Which of 16 crystals of the CsCl type has a maximum zone-centre phonon frequency without LO shift of 84.5 cm⁻¹, within 6.0 cm⁻¹? The maximum zone-centre phonon frequency without LO shift is calculated with HSE06 in the unnamed plane-wave code for one candidate at a time. Previously calculated volumes per atom of the candidates are as follows.

| candidate | volume per atom (Å³) |
|---|---|
| TaPd | 16.538 |
| CoNi | 11.492 |
| VRh | 14.104 |
| CoSi | 10.494 |
| AgRu | 15.131 |
| AlRu | 13.132 |
| NiPt | 12.822 |
| FeCo | 11.807 |
| CoMo | 13.497 |
| AlNi | 11.744 |
| CoW | 13.581 |
| VPt | 15.405 |
| VMo | 14.067 |
| PtRu | 14.520 |
| CuPd | 13.527 |
| VCo | 12.281 |

The choice relies on earlier results for crystals of the CsCl type: where the volume per atom is larger, the maximum zone-centre phonon frequency without LO shift is mostly lower. VPt is calculated first: 158.2 cm⁻¹. Above target. TaPd, whose volume per atom is larger at 16.538 Å³, gives 88.3 cm⁻¹. This crystal is the one sought. Search complete.